**The minimum direct gap of Si (diamond) as a function of thickness of a hydrogen-capped film with (111) faces, with a search for a target value**

Using GLLB-SC in GPAW 26.7.0, I searched for the thickness of a hydrogen-capped film with (111) faces that gives Si (diamond) a minimum direct gap of 2.313 eV, within 0.010 eV. Before these calculations, the structures were relaxed with PBE. Only the settings 9.5, 12.6, 15.8 and 19 Å can be calculated here.

My first run is at 9.5 Å and yields 2.618 eV. At the extreme setting used first, the computed value is too high. The remaining settings lie on a single side, and 12.6 Å is taken next. It gives 2.471 eV.

The last step went the right way but not far enough, so I go on to 15.8 Å. It gives 2.379 eV. The direction was right, the step too small. At 19 Å, further on, I get 2.319 eV. It meets the target of 2.313 eV within the tolerance, so I made no further runs.

The following table gives every run from the steps above, listed in the order I ran them.

```
thickness (Å)  minimum direct gap (eV)
9.5                              2.618
12.6                             2.471
15.8                             2.379
19                               2.319
```